This search aims to find which of 10 films that contain arsenic reaches an ionisation energy of 4.62 eV, to within 0.04 eV. The calculations use WC in SIESTA 5.4.2, one crystal after another. The structures themselves were not optimized in this step but had already been relaxed with PBEsol.

The table below gathers the band gap of each candidate, taken from earlier calculations.

| candidate | crystal structure | film | band gap (eV) |
|---|---|---|---|
| TiRhAs(110) | – | 8 Å, As at the surface | 0.17 |
| InAs(10-10) | wurtzite | 3.7 Å | 1.51 |
| Ga3Sb2As(100) | Imm2 | 8.4 Å | 0.78 |
| In2SbAs(110) | – | 9 Å, Sb at the surface | 0.73 |
| GaAlAs2(11-20) | P3m1 | 6.0 Å | 0.85 |
| Ga5As4P(11-20) | R3m | 7.9 Å | 1.02 |
| MgSiAs2(110) | I-42d | 12.6 Å | 0.97 |
| Al5As3P2(100) | I-4m2 | 7.9 Å | 1.11 |
| GaAgAsBr(010) | Cc | 12.5 Å | 0.78 |
| In3SbAsP(010) | Cm | 6.5 Å | 0.36 |

Among films that contain arsenic, the band gap and the ionisation energy tend to rise together in earlier results, so a larger band gap points to a higher ionisation energy. This helps decide where to look.

First in line is In2SbAs(110), with a calculated ionisation energy of 4.39 eV.

The value lies below the target. A larger band gap is needed, and MgSiAs2(110), with 0.97 eV, gives 5.17 eV.

Since the value is above the target, the search moves to a crystal with a smaller band gap, namely Ga3Sb2As(100) (0.78 eV), which gives 4.61 eV.

Ga3Sb2As(100) delivers 4.61 eV, within range of 4.62 eV, which brings the search to an end.